Target: a band gap of 1.08 eV ± 0.06 eV. Candidates: 10 crystals of three elements. Method: PBE+D3(BJ), SIESTA, one candidate per run.

Values of volume per atom from earlier calculations are given for all candidates in the table below.

```
candidate	volume per atom (Å³)
Ga8As3P5 (Pm)	21.58
AlGa3P4 (P-43m)	20.52
Si3PbC4 (Pmm2)	12.08
In4As3P (Pm)	28.31
In2AsN (Pmn2_1)	21.67
Cd7Se6S (Imm2)	28.28
CsHgF3 (cubic perovskite)	19.32
Si3SnC4 (Pmm2)	11.69
Cd2PI (R3m)	31.11
Al2CS (P3m1)	15.40
```

Within crystals of three elements, the volume per atom and the band gap have so far tended to move in opposite directions, those with a larger volume per atom mostly having a smaller band gap. This informs the selection.

Al2CS is calculated first, giving a band gap of 1.61 eV. Since the value lies above the target, Ga8As3P5 is chosen for its larger volume per atom of 21.58 Å³. Its result is 1.05 eV. That identifies the crystal in question, and the search stops here.